**Searching crystals that contain nickel for a given density**

Here the task is to find, among 10 crystals that contain nickel, a crystal whose density is 11.04 g/cm³, with a tolerance of 0.20 g/cm³. Each candidate is calculated separately with PET-OMat-S, running UPET. What I have to start with is the mean atomic mass of each candidate, listed below.

```
candidate           mean atomic mass (u)
MnNi2Ge2 (Cmcm)                     63.5
CoNi2Cu (P-6m2)                     60.0
AlGaNi6 (P4/mmm)                    56.1
InNi2Au (P4/mmm)                   107.3
MgNi3O4 (Pm-3n)                     33.0
Ni2RuGe6 (P-3m1)                    72.7
Al4Ni2AgRu (R-3m)                   54.3
NiSb2O6 (P-31m)                     44.2
CoNi12PdPt2 (Fmm2)                  78.7
MnAl5Co2NiPt (Pm)                   56.1
```

Earlier results tell me that, for crystals that contain nickel, the density mostly follows the mean atomic mass. This guides which candidate I try next.

1. For NiSb2O6, the first candidate, I find 6.16 g/cm³.
2. The result is too low. The next candidate should have a higher mean atomic mass, so I take CoNi12PdPt2, with 78.7 u, and obtain 11.09 g/cm³.

That is within the tolerance, so this is the crystal I was looking for.